# Worked solution: matching the mean nearest-neighbour distance of WC (WC type) by choice of strain along [0001] under uniaxial stress

The task is to find the strain along [0001] under uniaxial stress that brings the mean nearest-neighbour distance of WC (WC type) to 2.179 Å within 0.001 Å. I use MACE-MPA-0 in MACE for each run. Runs are only possible at -2.4, -1.2, 0, +1.2 and +2.4 %.

Starting at +1.2 %, I get 2.200 Å. 0 % is the next setting I try, because the value is too high and stretching a crystal usually moves its atoms apart. It yields 2.192 Å.

I draw a straight line through the last two results. It meets the target near −2.0 %, so I run at −2.4 %, the closest setting, and get 2.179 Å. The result lies within the tolerance, and I end the search.